**The volume per atom of Zr2TaNbO8 (P-4m2) as a function of pressure, and where it meets the target**

We want to find the pressure at which Zr2TaNbO8 (P-4m2) has a volume per atom of 11.19 Å³, within 0.03 Å³. The runs are done with PET-OMat-S, using UPET. It is worth stating the constraint explicitly: the only settings available for runs are 0, 2.5, 5 and 7.5 GPa.

The first run, at 5 GPa, gives 10.79 Å³. The value so far is too low. Since pressure lowers the volume per atom, the next setting should lie on the side this indicates, and so we take 2.5 GPa, which gives 10.99 Å³. The straight line through the two most recent results crosses the target close to 0.0 GPa. So we run at 0 GPa, the nearest setting, and get 11.19 Å³. This result is within the tolerance, so the search is finished.

In order of execution, the runs discussed so far are summarised below.

| pressure (GPa) | volume per atom (Å³) |
|---|---|
| 5 | 10.79 |
| 2.5 | 10.99 |
| 0 | 11.19 |